Sought here is the biaxial strain in the (0001) plane that gives Si3Ge (R3m) a mean nearest-neighbour distance of 2.3973 Å within 0.0030 Å. The values come from PBE in GPAW 26.7.0. At settings other than -3, -1.5, 0, +1.5 and +3 %, no runs can be done.

With 0 % as the starting point, the value is 2.3836 Å. So far the result is too low. Because stretching a crystal usually moves its atoms apart, the search turns to +3 %. The run there gives 2.4040 Å. Drawing a straight line through the last two points puts the target near +2.0 %, so +1.5 % comes next and gives 2.3971 Å. The target of 2.3973 Å is met within the tolerance, and the search is complete after three runs.